Matching a set band gap within crystals that contain silver

The search covers 12 crystals that contain silver and seeks a band gap of 0.79 eV, within 0.04 eV, using WC in Elk 10.4.9 for one candidate after another. A separate method, PBE, supplies the relaxed crystal structures used here.

Below, the table shows the mean atomic mass of each candidate, available beforehand.

```
candidate           mean atomic mass (u)
SrAg2Si2 (I4/mmm)                   71.9
GaCuAg5Sn (Pmm2)                    98.9
AgBr (rock salt)                    93.9
AgInTe2 (P-4m2)                    119.5
CuAgCl2 (P4/mmm)                    60.6
AgCl (rock salt)                    71.7
HfAg3 (Cu3Au type)                 125.5
Cs2InAgCl6 (Fm-3m)                  70.1
AgHF2 (R-3m)                        36.7
AgI (rock salt)                    117.4
CuAgS (Cmcm)                        67.8
Ag3Pt (Cu3Au type)                 129.7
```

In earlier results for crystals that contain silver, the band gap is mostly smaller when the mean atomic mass is higher. The candidates are chosen with this in mind.

The first candidate is Cs2InAgCl6. Its band gap is 0.88 eV. Too high. A candidate with a higher mean atomic mass follows, namely SrAg2Si2 at 71.9 u, and yields 0.00 eV. The result falls short of the target. The search moves to a lower mean atomic mass and takes AgCl (71.7 u), which gives 0.72 eV. After three runs, the search stops with no crystal found. The results and the guiding rule give the wanted crystal a mean atomic mass between 70.1 u and 71.7 u, yet none of the untried candidates lies there. AgCl comes closest, with 0.72 eV.